## Pressure needed for a chosen lattice parameter b in BiSCl (Pnma)

The aim here is to find the pressure at which BiSCl (Pnma) has a lattice parameter b of 4.041 Å, to within 0.005 Å. The runs were done with PBE+D3 in CP2K. Calculations are available only at the following settings: 0, 1.5, 3 and 6 GPa.

The search begins at 0 GPa, which gives 4.076 Å. The value so far is too high. Since pressure usually shortens the lattice parameters, the next setting to try is 1.5 GPa, which gives 4.039 Å. The search is finished: the result lies within the tolerance, reached in two runs.